This entry searches 9 crystals that contain aluminium for one with a density of 3.462 g/cm³, within 0.100 g/cm³. Each candidate is calculated in turn with r2SCAN in VASP.

Below is the mean atomic mass of each candidate, known beforehand.

```
candidate	mean atomic mass (u)
Al3Pt (P4/mmm)	69.01
TiAl2O5 (Cmcm)	22.73
Sc2Al3InN6 (P-3m1)	30.81
Al2Ni (I4/mmm)	37.55
KZr2AlO6 (Fm-3m)	34.45
La2LuAlO6 (P-6m2)	57.58
LiAlSe2 (I-42d)	47.97
Al3Cu2 (P-3m1)	41.61
Li2AlGaO4 (Pc)	21.82
```

In earlier results for crystals that contain aluminium, the ones with a higher mean atomic mass mostly had a higher density as well. This serves as a guide for the search.

The search starts with Sc2Al3InN6, which gives 5.093 g/cm³. That is too high, so the next candidate has a lower mean atomic mass: Li2AlGaO4, with 21.82 u. It gives 3.487 g/cm³. With 3.487 g/cm³, Li2AlGaO4 meets the target of 3.462 g/cm³, after two runs.